The question here is which of 8 crystals of three elements has a minimum direct gap of 0.99 eV to within 0.10 eV. We calculate the minimum direct gap candidate by candidate with r2SCANh, using VASP. All structures were taken from an earlier relaxation with HSE06+D3.

The table below gives the mean atomic mass of each candidate, which is known beforehand.

```
candidate          mean atomic mass (u)
Bi2Te2Se (R-3m)                  150.43
H4C8N (P-1)                        8.78
TeH6C8 (P2_1)                     15.32
H6SeC8 (P2_1)                     12.07
Bi4As2Se3 (P-3m1)                135.85
As2Te2Se (R-3m)                   96.80
H6C8O (P2_1)                       7.88
H6C8S (P2_1)                       8.95
```

In earlier results for crystals of three elements, candidates with a higher mean atomic mass mostly had a smaller minimum direct gap, so we let the mean atomic mass steer the search. The search starts with H6C8O, which gives 3.65 eV. Being above the target, this calls for a candidate with a higher mean atomic mass. Bi2Te2Se, at 150.43 u, gives 0.80 eV. A straight line through the last two results puts the target at a mean atomic mass of about 140.93 u. Of the candidates left, Bi4As2Se3 comes nearest, with 135.85 u, and it gives 0.93 eV. That result lies within the tolerance, which makes this crystal the one sought. The search took three runs in total.